The task: find the pressure at which V2Se2S (P-3m1) has a maximum atomic spin moment of 2.251 μB, within 0.003 μB. We use LDA in CP2K for each run. We did not relax the structures with the same method. That step was done with PBE+D3(BJ). Only a fixed set of settings can be run: 0, 0.5, 1 and 2 GPa.

First run: at 0 GPa, we get 2.261 μB. The first run sat at one end of the settings, and the value was too high. There is nowhere to go but the other way. So the next run uses 0.5 GPa, which gives 2.244 μB. Here the search ends without a match. Between the neighbouring settings 0 GPa and 0.5 GPa, the results bracket 2.251 μB. Neither is close enough. The closer one is 0.5 GPa, at 2.244 μB. A straight-line estimate puts the target at roughly 0.29 GPa.